Among 14 crystals of space group Immm, we want one with a density of 7.1 g/cm³, give or take 0.2 g/cm³. The calculations use PET-MAD-S 1.6 in UPET 0.3.1 and treat one candidate per run.

To guide the choice, here is the mean atomic mass of every candidate, known before the search.

```
candidate  mean atomic mass (u)
Ti4VN5                       31
BaCa2F6                      37
ZrNb4N5                      53
Sc3RuC4                      35
LaMg2                        63
Ba2PdO3                      72
AlW3                        145
MgHfB4                       41
Hg5SeS4                     121
Sn5SeS4                      80
Ti3SnO8                      33
Ag2PdO2                      71
Nb2VC3                       45
Ti2TaC3                      52
```

Earlier results for crystals of space group Immm show that those with a higher mean atomic mass mostly have a higher density. This guides which candidate to try next.

1. First up is Sc3RuC4, with a result of 5.1 g/cm³.
2. Too low, so we choose a higher mean atomic mass. The next candidate is ZrNb4N5 (53 u), which gives 8.0 g/cm³.
3. From a straight line through the last two points, the target should lie near a mean atomic mass of 47 u. Among the remaining candidates, Nb2VC3 (45 u) is closest, and it yields 7.1 g/cm³.

This is the crystal the search was looking for.